This search covers 9 sheets that contain sulfur. The goal is an effective hole mass of 1.4 mₑ, within 0.1 mₑ. Candidates are calculated one at a time with PBE+D3(BJ) in GPAW 26.7.0.

The minimum direct gap of each candidate was calculated earlier. The next table gives these values.

\begin{tabular}{lrr}
\hline
candidate & form & minimum direct gap (eV) \\
\hline
Pt3SnS8 & single layer & 1.67 \\
ZrHfTiS6 & 2 layers & 1.09 \\
Ta2BiPS4O4 & single layer & 2.48 \\
VReTeS3 & single layer & 1.04 \\
CdSnS2 & 2 layers & 0.48 \\
Zr2Hf2Se3S5 & 2 layers & 0.60 \\
Ga4SeS3 & 3 layers & 1.55 \\
W2MoTeS5 & 2 layers & 1.19 \\
MnS2 & single layer & 0.81 \\
\hline
\end{tabular}

We know something about sheets that contain sulfur from earlier results. Their minimum direct gap and effective hole mass mostly rise together. So a candidate with a larger minimum direct gap likely has a larger effective hole mass.

1. The first candidate is Zr2Hf2Se3S5. Its effective hole mass comes out as 0.2 mₑ.
2. The result is below the target. The next candidate should have a larger minimum direct gap. We take W2MoTeS5, whose minimum direct gap is 1.19 eV. It gives 1.4 mₑ.

This crystal meets the tolerance. The search ends after two runs.